**Picking out a crystal of wanted substitution energy from phosphorus-doped crystals**

Using UPET with PET-OMat-S+D3(BJ), we calculate the substitution energy of 14 phosphorus-doped crystals one at a time, until one reaches 0.705 eV within 0.090 eV.

The table below lists the change in volume per atom for each candidate, as known from earlier calculations.

| candidate | crystal structure | defect | change in volume (%) |
|---|---|---|---|
| BiSbTeSe2 | R3m | P-doped, cell of 35 atoms | -1.97 |
| HfSn3Se6S2 | P3m1 | P-doped, cell of 36 atoms | -1.37 |
| Al3Ga5Se4S4 | P3m1 | P-doped, cell of 48 atoms | -0.06 |
| ZrGeTe | P4/nmm | P-doped, cell of 24 atoms | -2.16 |
| Al2Ga2SbAs3 | C2 | P-doped, cell of 32 atoms | -0.82 |
| PtSnSe2S2 | P3m1 | P-doped, cell of 24 atoms | -1.66 |
| MoSeS | P6_3mc | P-doped, +1.5% biaxial strain in the (0001) plane, cell of 24 atoms | -0.66 |
| WMoSe2S2 | P3m1 | P-doped, −1.5% biaxial strain in the (0001) plane, cell of 24 atoms | -0.36 |
| ZrHfSe4 | P-3m1 | P-doped, cell of 36 atoms | -0.77 |
| Al2In2Sb3As | Pm | P-doped, cell of 32 atoms | -0.71 |
| Al2In3As5 | Cm | P-doped, cell of 30 atoms | -0.78 |
| W2Mo2TeS7 | P3m1 | P-doped, cell of 36 atoms | -0.36 |
| Ga3InSe3S | P3m1 | P-doped, cell of 32 atoms | -1.03 |
| AlInS3 | R3c | P-doped, cell of 30 atoms | 0.63 |

Guiding the search is a trend seen earlier in phosphorus-doped crystals, whose members with a larger change in volume per atom mostly show a higher substitution energy.

Starting from P-doped WMoSe2S2, the calculated substitution energy is 1.498 eV.

Above target, so we choose a smaller change in volume per atom. P-doped Ga3InSe3S (-1.03 %) gives 1.347 eV.

Too high. Moving to a smaller change in volume per atom, we try P-doped PtSnSe2S2 (-1.66 %) and get 0.653 eV.

This crystal is the one sought, so the search ends after three runs.